# Matching a desired formation energy across crystals that contain mercury

Calculations with VASP at the LDA level were carried out candidate by candidate to find which of 11 crystals that contain mercury has a formation energy of -0.226 eV/atom within 0.010 eV/atom. The mean atomic mass of each candidate, which was already known, is listed in the following table.

| candidate | structure | mean atomic mass (u) |
|---|---|---|
| Be2Cd2HgTe5 | R3m | 108 |
| Cd3HgTe2Se2 | P3m1 | 119 |
| AgAuHgSiS4 | I-4 | 83 |
| ZnHg4Te5 | Imm2 | 151 |
| ZnHgSe2 | P-4m2 | 106 |
| Cu2HgSnSe4 | I-4 | 95 |
| Zn2HgSeS2 | Cm | 79 |
| HgZnTe2 | P3m1 | 130 |
| Hg2TeS | R3m | 140 |
| Al3Hg5 | C2 | 135 |
| Hg8Te4SeS3 | P3m1 | 143 |

In earlier results for crystals that contain mercury, crystals with a higher mean atomic mass mostly had a higher formation energy as well, which guides the selection here.

For the first candidate, Cu2HgSnSe4, the calculation gives -0.249 eV/atom. With the result below the target, we turned to ZnHgSe2, whose mean atomic mass of 106 u is higher, and found -0.410 eV/atom. The result for ZnHgSe2 runs counter to the rule of thumb and lies further from the target, so the mean atomic mass does not settle the matter by itself. With the result below the target, we turned to HgZnTe2, whose mean atomic mass of 130 u is higher, and found -0.234 eV/atom. Since this lies within the tolerance, this crystal is the one that was looked for, and three runs were needed in all.